## Reaching a chosen volume per atom in Sc2GeTe2Se2 (Imm2) by adjusting the strain along [001] under uniaxial stress

For Sc2GeTe2Se2 (Imm2), the strain along [001] under uniaxial stress giving a volume per atom of 26.311 Å³ within 0.030 Å³ is sought through PBE calculations in CP2K 2026.2. Runs are available at -3, -2, -1 and 0 % and at no intermediate values.

Starting from 0 %, the result is 26.894 Å³. Because stretching a crystal usually gives it more volume, a result that is too high points to -1 % as the next setting. This run gives 26.694 Å³. Following a straight line through the latest pair of runs points to roughly -2.9 %. The calculation at -3 % returns 26.295 Å³. Since this matches the target of 26.311 Å³ within the tolerance, no further runs are needed.